Tuning the transverse strain of Ta2O5 (Cm) through the strain along [001] under uniaxial stress

Using PBE in VASP 6.6.1, we search for the strain along [001] under uniaxial stress that gives Ta2O5 (Cm) a transverse strain of 0.341 %, within 0.040 %. At settings other than -1.6, -0.8, +0.8 and +1.6 %, no runs could be done.

The first run, at −0.8 %, gives 0.181 %. Up to this point the value was too low. It is known that a crystal that is stretched in one direction usually shrinks across it, so the search moved to −1.6 % and obtained 0.363 %. This meets the target within the tolerance, which ended the search. Exactly 0.341 % would lie at about −1.503 %, based on interpolation between the runs.